Finding a chosen surface energy among films with (110) faces

The aim is to find, among 9 films with (110) faces, a crystal whose surface energy is 3.34 J/m², to within 0.08 J/m². Candidates are calculated one after the other using PBEsol in Quantum ESPRESSO.

The table below lists the mean nearest-neighbour distance of each candidate, taken from earlier calculations.

| candidate | crystal structure | film | mean nearest-neighbour distance (Å) |
|---|---|---|---|
| BaLi4P2(110) | I4_1/amd | 8.2 Å | 2.44 |
| Mn2CoNi(110) | P4/mmm | 4.0 Å | 2.38 |
| CrB(110) | I4_1/amd | 4.1 Å | 1.89 |
| FeNiB(110) | Fmmm | 3.6 Å | 1.96 |
| ScAlN2(110) | P4/mmm | 6.4 Å | 2.06 |
| ZrSi(110) | Cmcm | 7.0 Å | 2.55 |
| NaCl(110) | rock salt | 4.0 Å | 2.64 |
| Sc4GaN5(110) | C2/m | 5.9 Å | 1.99 |
| LiInO2(110) | I4_1/amd | 6.1 Å | 1.94 |

The choice here is guided by earlier results for films with (110) faces, where a larger mean nearest-neighbour distance has mostly come with a lower surface energy. Starting with ZrSi(110), the calculation gives 2.65 J/m². That is below the target. Next comes Mn2CoNi(110), with a smaller mean nearest-neighbour distance of 2.38 Å, and it gives 2.43 J/m². Mn2CoNi(110) breaks the rule of thumb, moving away from the target. So the mean nearest-neighbour distance is only a rough guide, and the search goes on from here. To bring the value up, a crystal with a smaller mean nearest-neighbour distance is needed. Sc4GaN5(110), with a mean nearest-neighbour distance of 1.99 Å, gives 2.68 J/m². That is too low, so the next candidate has a smaller mean nearest-neighbour distance: CrB(110), with 1.89 Å. It gives 3.33 J/m². So this is the crystal in question, and the search stops after four runs.